The question considered here is at which pressure the volume per atom of BP (wurtzite) reaches 11.0 Å³, to within 0.1 Å³. It is answered by calculations with PET-OMAD-S in UPET. Calculations can be performed only at the following settings: 0, 4, 8 and 16 GPa.

At 0 GPa, the starting point, the result is 11.6 Å³.

At this stage the result is too high. It is known that pressure lowers the volume per atom, and the search therefore moves to 8 GPa, where the value is 11.1 Å³. It agrees with the target of 11.0 Å³ within the tolerance, which concludes the search.